The aim is to identify, among 9 crystals that contain bromine, a crystal whose minimum direct gap is 5.48 eV to within 0.20 eV. Candidates are calculated one after another with G0W0@PBEsol using VASP. The crystal structures were relaxed beforehand with PBE.

The mean atomic mass of each candidate is already known and is listed below.

```
candidate                   mean atomic mass (u)
CuBr (zinc blende)                          71.7
Cs2IBr (P4/mmm)                            118.2
NaBr (CsCl type)                            51.4
Cs2PtBr6 (Fm-3m)                           104.5
CsPbBr3 (cubic perovskite)                 116.0
Na3LiBr4 (P-43m)                            49.4
K2IBr (P4/mmm)                              71.2
K2PtBr6 (Fm-3m)                             83.6
KBrO3 (R3m)                                 33.4
```

The search draws on a tendency seen in earlier results for crystals that contain bromine, where those with a higher mean atomic mass mostly have a smaller minimum direct gap.

The first candidate is CuBr, with a minimum direct gap of 1.19 eV.

Since the result is below target, KBrO3 is chosen for its lower mean atomic mass of 33.4 u. It gives 6.60 eV.

A linear estimate from the last two results places the target near a mean atomic mass of 41.3 u. The closest remaining candidate is Na3LiBr4, at 49.4 u, which yields 6.93 eV.

For Na3LiBr4, the value departed from the target against expectation, which indicates that the mean atomic mass is not the only relevant factor. To bring the result down, a crystal with a higher mean atomic mass is chosen, namely K2IBr at 71.2 u, and it yields 5.40 eV.

The result is close enough to 5.48 eV, so this is the crystal that was looked for. The search took four runs.